We sought the strain along [111] under uniaxial stress at which the mean nearest-neighbour distance of Al4Sb3P (P-43m) reaches 2.538 Å, within 0.001 Å. The mean nearest-neighbour distance was calculated with WC in SIESTA 5.4.2. Only 0, +1, +2 and +3 % are available as settings for the runs.

The first run, at 0 %, gives 2.531 Å. The current result is too low. Because stretching a crystal usually moves its atoms apart, the search moved to +1 %, which gave 2.534 Å.

A straight line through the last two runs points to about +2.3 %. The run at +2 %, the nearest setting, gives 2.538 Å. The search stops here, since the result matches 2.538 Å within the tolerance.